**Using pressure to adjust the lattice parameter c of KAlTeS (Pmm2)**

Our task is to find the pressure that brings the lattice parameter c of KAlTeS (Pmm2) to 7.701 Å, within 0.009 Å. Each trial is a calculation with r2SCAN, run in VASP. Runs can only be made at 0, 1.5, 3 and 4.5 GPa.

A first calculation at 4.5 GPa gives 7.595 Å.

Here the result is too low. Since pressure usually shortens the lattice parameters, we can tell where to look rather than guess. The next run uses 3 GPa, and it yields 7.641 Å.

A straight line through the last two runs reaches the target at about 1.0 GPa. The nearest available setting is 1.5 GPa, which gives 7.700 Å.

This is within the tolerance of the target, so the search ends after three runs.